Suppose we need the shear modulus of KF (rock salt) to be 12.70 GPa, within 0.50 GPa. Calculations with PBEsol in VASP tell us which share of F replaced by Br achieves this. Calculations are available only at the following settings: 0, 25, 50, 75 and 100 %.

Starting at 0 %, the result is 18.23 GPa. Starting at the limit of the range, the first run gave too high a value. The remaining settings all lie on one side of it. Of these, 25 % comes next. Its run gives 12.77 GPa. With that, the target is met within the tolerance, and the search ends.